I want to know at which biaxial strain in the (001) plane the Fermi velocity of MoGe2 (I4/mmm) comes to 3.95 ×10⁵ m/s, within 0.01 ×10⁵ m/s. To find out, I run PBEsol calculations in FLEUR. I can only run the calculation at the following settings: -1, -0.5, 0, +0.5 and +1 %.

At +1 % the calculation gives 3.90 ×10⁵ m/s.

At the extreme setting I started from, the result was too low. With just one direction left open, +0.5 % is next, and it gives 3.95 ×10⁵ m/s.

That is close enough to the target of 3.95 ×10⁵ m/s, and I stop after two runs.